The task was to find the pressure at which the band gap of H4C9N2O (C2/m) reached 2.735 eV, within 0.009 eV. This was determined with HSE06+D3 calculations in VASP 6.6.1. Runs were possible only at 0, 0.5, 1, 1.5 and 2 GPa.

A first calculation at 0.5 GPa returned 2.817 eV. This was too high. With only one run, the direction was not yet known, so a second run was made at 1.5 GPa. It gave 2.718 eV.

With the target between the values at 0.5 GPa and 1.5 GPa, 1 GPa was chosen next, giving 2.763 eV. Between the neighbouring settings 1 GPa and 1.5 GPa the result crossed 2.735 eV, but no available setting came within the tolerance. The best result was 2.718 eV, from 1.5 GPa. A linear estimate placed the crossing near 1.31 GPa.